## Setting the shear strain between [100] and [001] to reach a chosen Fermi velocity in WGe2 (I4/mmm)

This section looks at the Fermi velocity of WGe2 (I4/mmm). We look for the shear strain between [100] and [001] where it equals 4.711 ×10⁵ m/s, within 0.020 ×10⁵ m/s. All runs use PBEsol in GPAW 26.7.0. The runs are limited to 0, +1.5, +3 and +4.5 %.

The first result, at 0 %, is 4.653 ×10⁵ m/s. The search started at one end of the range, and the result was too low. That leaves only the settings on one side. I chose +1.5 % for the next run. The result was 4.675 ×10⁵ m/s. We draw a straight line through the last two results. It meets the target at about +4.0 %. So we run at +4.5 %, the closest available setting, and get 4.845 ×10⁵ m/s. One of the runs at +1.5 % and +4.5 % is too high and one is too low. So we choose +3 %, between them. The result is 4.755 ×10⁵ m/s. Between +1.5 % and +3 % there is no other setting. The target of 4.711 ×10⁵ m/s lies between their results, but neither is within the tolerance. The closest is +1.5 %, with 4.675 ×10⁵ m/s. A linear estimate gives about +2.2 %.